We determine the thickness of a film with (010) faces at which Li4BrCl3 (C2/m) has an electron affinity of 1.80 eV. The tolerance is 0.01 eV. Calculations use PBEsol as implemented in GPAW. Calculations are available only at 3.6, 5.5, 7.3 and 9.1 Å.

The initial setting is 3.6 Å. It yields 1.84 eV. The first run used a setting at one end of the range and gave a value that is too high. Only settings on one side remain. The next run therefore uses 7.3 Å, which gives 1.74 eV.

The target lies between the results at 3.6 Å and 7.3 Å, so the next run is at 5.5 Å, between the two. It gives 1.80 eV. This agrees with the target within the tolerance, and the search ends.